To find which of 14 crystals that contain potassium reached a band gap of 1.094 eV, within 0.100 eV, candidates were calculated singly with PBEsol in Quantum ESPRESSO. The atomic positions and cells came from an earlier relaxation with PBE. The table gives the mean atomic mass of each candidate, known in advance.

\begin{tabular}{lrr}
\hline
candidate & structure & mean atomic mass (u) \\
\hline
K2ZrAlBO6 & R3m & 27.56 \\
KIO4 & I4\_1/a & 38.33 \\
KNa2SbI6 & P4/m & 96.82 \\
KInTe2 & I4/mcm & 102.28 \\
K6TaNbO16 & C2 & 31.85 \\
K4Ag2SbAs & Amm2 & 71.10 \\
K4P3Br3 & Cm & 48.90 \\
CsKPtC2 & P3m1 & 78.22 \\
K2CuAs & Cmcm & 54.17 \\
KNaTaNbO6 & F-43m & 43.19 \\
K2SnTe3 & Cmce & 96.62 \\
KNbO3 & R3m & 36.00 \\
KScHf2O6 & Amm2 & 53.70 \\
K2CoAgF6 & Fm-3m & 35.90 \\
\hline
\end{tabular}

Earlier results for crystals that contain potassium showed that those with a higher mean atomic mass mostly had a smaller band gap, and this guided the choice. The search began with KScHf2O6, which gave 3.413 eV. Too high, and the search moved to a higher mean atomic mass, choosing KInTe2 (102.28 u), which gave 0.922 eV. The last two points, on a straight line, placed the target at a mean atomic mass of about 98.93 u. Among those left, KNa2SbI6 with 96.82 u came closest. Its result was 0.277 eV. Contrary to the rule of thumb, KNa2SbI6 took the value further from the target. The mean atomic mass alone did not decide the outcome, and the search continued. Since the value was below the target, CsKPtC2 was tried next, with a lower mean atomic mass of 78.22 u. The result was 1.129 eV. That was close enough to 1.094 eV, so this crystal was the one the search had been looking for. It took four runs.